The task is to find the biaxial strain in the (100) plane at which the density of HfSnTeSe3 (Cm) reaches 6.730 g/cm³, within 0.007 g/cm³. PBE+D3(BJ) calculations in GPAW provide the answer. The available runs cover 0, +1, +2 and +3 % and no settings in between.

Starting at +1 %, the result is 6.786 g/cm³. The current result is too high, and stretching a crystal usually lowers its density. The search therefore tries +3 % next and obtains 6.703 g/cm³. A straight line through the last two runs reaches the target at about +2.3 %. The nearest available setting is +2 %, which gives 6.729 g/cm³. That meets the target of 6.730 g/cm³ within the tolerance, and the search stops.